Which of 14 films that contain nitrogen has a minimum direct gap of 1.91 eV within 0.10 eV? Candidates calculated in turn with r2SCAN using the unnamed plane-wave code.

Known values of mean nearest-neighbour distance from previous calculations, per candidate:

| candidate | crystal structure | film | mean nearest-neighbour distance (Å) |
|---|---|---|---|
| ScN(001) | rock salt | 15.8 Å | 2.211 |
| NaLi2Sc3N3Cl3(010) | Cm | 15.0 Å | 2.197 |
| CdGeN2(010) | Pna2_1 | 13.7 Å | 1.929 |
| GeN2(001) | Pa-3 | 7.0 Å | 1.621 |
| TaZn2N3(100) | Cmc2_1 | 14.6 Å | 1.941 |
| ZrZnN2(11-20) | P3m1 | 9.8 Å | 1.971 |
| CdCN2(11-20) | R-3m | 8.8 Å | 1.488 |
| YSc3Al2In3N9(010) | – | 7 Å, Al at the surface | 2.151 |
| YAlInN3(11-20) | P3m1 | 6.5 Å | 2.033 |
| Ga2PN(11-20) | P3m1 | 3.5 Å | 1.939 |
| ScInN2(11-20) | P3m1 | 3.6 Å | 2.022 |
| SrN6(010) | Fddd | 5.7 Å | 1.373 |
| MgCN2(11-20) | P6_3/mmc | 4.9 Å | 1.431 |
| GaInAsN(11-20) | – | 7 Å, As at the surface | 2.160 |

Previous results for films that contain nitrogen: larger mean nearest-neighbour distance, mostly smaller minimum direct gap. Used to order the candidates. Run 1, CdGeN2(010): minimum direct gap 1.42 eV. This is too low, so the next candidate has a smaller mean nearest-neighbour distance: GeN2(001), with 1.621 Å. It gives 1.92 eV. That meets the target of 1.91 eV, so this crystal is the one looked for. Stopped after two runs.